**Finding the pressure at which Al3Cu2Rh (Fmm2) reaches a target density of states near the Fermi level**

For Al3Cu2Rh (Fmm2), which pressure brings the density of states near the Fermi level to 0.340 states/eV per atom, within 0.005 states/eV per atom? We calculate it with r2SCAN, using GPAW 26.7.0. Any run has to use one of 0, 2.5, 5 and 10 GPa. Settings in between are not available.

Run one, at 0 GPa: 0.355 states/eV per atom. The first run used an end of the available range and gave a value above the target. Only settings on one side remain, so 5 GPa is run next. It gives 0.329 states/eV per atom. Fit a straight line to the last two results and the target lands at roughly 2.9 GPa. At 2.5 GPa, the nearest setting, we get 0.342 states/eV per atom. This is close enough to 0.340 states/eV per atom, within the tolerance. The search ends after three runs.

Here are all of those runs together, in the order we ran them.

```
pressure (GPa)	DOS within 0.2 eV of the Fermi level (states/eV per atom)
0	0.355
5	0.329
2.5	0.342
```